Finding a crystal with a given surface energy among films that contain selenium

Task: find which of 11 films that contain selenium had a surface energy of 0.194 J/m², within 0.020 J/m². The surface energy was calculated with SevenNet-0 in SevenNet 0.13.0, one candidate at a time. Known from previous calculations, the mean nearest-neighbour distance of the candidates was as follows.

```
candidate         crystal structure    film  mean nearest-neighbour distance (Å)
NaBiSeS(100)                 Pmn2_1   6.3 Å                               2.7175
MgHgTeSe(11-20)                 R3m   8.9 Å                               2.6664
Cd5Te4Se(010)                   R3m   4.6 Å                               2.7282
TiSe(11-20)               NiAs type   5.0 Å                               2.5231
Zn2SeS(11-20)                   R3m   5.8 Å                               2.3306
Zn2BeSe2S(11-20)               P3m1   9.5 Å                               2.2738
CuSe(10-10)               NiAs type   6.7 Å                               2.5069
Ag2HgGeSe4(100)               I-42m  11.8 Å                               2.4836
GaTlSe2(100)                 I4/mcm   8.0 Å                               2.6616
SnPb3Te3Se(110)              P4/mmm   9.7 Å                               3.0854
Ta2SeC(11-20)                 P-6m2   6.4 Å                               2.2514
```

Earlier results for films that contain selenium showed that those with a larger mean nearest-neighbour distance mostly had a lower surface energy. This guided the choice of candidates. The search began with TiSe(11-20). Result: 0.658 J/m². Result too high. Moved to a larger mean nearest-neighbour distance with Cd5Te4Se(010) (2.7282 Å): 0.129 J/m². A straight line through the last two results put the target at a mean nearest-neighbour distance of about 2.7030 Å. Of those left, NaBiSeS(100) came nearest (2.7175 Å) and gave 0.179 J/m². Its result lay within the tolerance, so this was the crystal looked for. The search ended after three runs.